At which biaxial strain in the (111) plane does the density of MgO (rock salt) reach 3.45 g/cm³, within 0.01 g/cm³? We answer this with PET-OMAD-S calculations in UPET. We can run the calculation at -1, 0, +1 and +2 %, but not at any other setting.

The search begins at 0 %, which gives 3.57 g/cm³.

So far the result is too high. It is known that stretching a crystal usually lowers its density. This points to +2 % as the next setting, which yields 3.45 g/cm³. That meets the target of 3.45 g/cm³ within the tolerance. The search ends after two runs.